# Crystals that contain gallium: search by Young's modulus

Which of the 11 crystals that contain gallium has a Young's modulus of 266.0 GPa, to within 8.0 GPa? Calculations with PET-OMAD-S in UPET 0.3.1 answer this, taking one candidate at a time. Known formation energy of the candidates (earlier calculations):

| candidate | structure | formation energy (eV/atom) |
|---|---|---|
| Ga6AsP5 | C222 | −0.38 |
| AlGa2SbAs2 | Cm | −0.26 |
| Ga3InAs4 | P-4m2 | −0.27 |
| AlGa2N3 | P3m1 | −0.90 |
| Ga3BiP2 | I-4m2 | −0.17 |
| AlGaIn2Sb2As2 | Pm | −0.17 |
| Al2Ga2Se3S3 | Cm | −0.73 |
| GaIn4As5 | Cm | −0.21 |
| Sc2GaIn2N5 | R-3m | −0.77 |
| Sc4GaInN6 | C2/m | −1.35 |
| GaAgTe2 | I-42d | −0.21 |

Among crystals that contain gallium, a higher formation energy has in earlier results mostly gone with a lower Young's modulus. The choice of candidates follows this rule. Ga3InAs4 is calculated first. Its Young's modulus is 81.1 GPa. Since the value lies below the target, AlGa2N3 is chosen for its lower formation energy of −0.90 eV/atom. It yields 262.8 GPa. With this result the crystal matches the target of 266.0 GPa within the tolerance, and the search stops.